**Pressure as a means of setting the minimum direct gap of MgGeSn4O6 (P4mm)**

We seek the pressure at which the minimum direct gap of MgGeSn4O6 (P4mm) equals 1.215 eV to within 0.020 eV. The calculations use rev-vdW-DF2 as implemented in Quantum ESPRESSO. Runs are limited to 0, 1.5, 3 and 4.5 GPa, and no intermediate settings are available.

The initial calculation at 0 GPa yields 1.077 eV.
At the extreme setting used first, the value was too low. Settings on one side are therefore the only ones left, and 3 GPa was tried next. It gave 1.312 eV.
A linear estimate from the last two results places the target near 1.8 GPa. We therefore run at 1.5 GPa, the closest available setting, and obtain 1.228 eV.
This lies within the tolerance, and the search is complete after three runs in total.

The runs described above are listed in the table below in the order in which they were carried out.

| pressure (GPa) | minimum direct gap (eV) |
|---|---|
| 0 | 1.077 |
| 3 | 1.312 |
| 1.5 | 1.228 |